At which biaxial strain in its plane does the film height of NaNbCl6 (single layer) reach 9.379 Å, within 0.010 Å? I answer this question with r2SCAN+D3(BJ)-ATM calculations in the unnamed plane-wave code. For this question, I am limited to -3, -1.5, 0, +1.5 and +3 %.

A run at 0 % comes first, and it yields 9.310 Å. The value is too low. With only one run I cannot tell in which direction to move, so I try +1.5 % next and obtain 9.250 Å.

If I draw a straight line through the last two results, it meets the target near -1.7 %. I run the closest available setting, -1.5 %, and obtain 9.383 Å. This result lies within the tolerance of the target value, so no further run is needed.